This section determines which share of As replaced by Sb brings the bulk modulus of AlGa3In2As6 (Cm) to 41.02 GPa within 0.50 GPa, using PET-OMat-S in UPET. Calculations are available only at 16.7, 66.7, 83.3 and 100 %.

A first calculation at 83.3 % yields 42.78 GPa. Since the result is too high and its dependence on the setting is not yet known, a second run follows at 100 %. It yields 41.23 GPa. With this result inside the tolerance, the search is complete.